This section determines the strain along [0001] under uniaxial stress for which GaInP2 (P3m1) attains a density of 4.285 g/cm³, to within 0.005 g/cm³, using PW91 calculations in GPAW. Only the settings 0, +1.2, +2.4 and +3.6 % are available for the runs.

The search begins at 0 %, where the result is 4.319 g/cm³.

Stretching a crystal usually lowers its density, as is known from physics. With the current value too high, this fixes the side on which the next setting lies, and +2.4 % was therefore run. Its result was 4.256 g/cm³.

A straight line through the last two results reaches the target at about +1.3 %. The nearest available setting is +1.2 %, which gives 4.288 g/cm³.

With this result the target of 4.285 g/cm³ is met within the tolerance, and the search ends.

The table below lists all of the runs described above, in the order in which they were carried out.

| strain (%) | density (g/cm³) |
|---|---|
| 0 | 4.319 |
| 2.4 | 4.256 |
| 1.2 | 4.288 |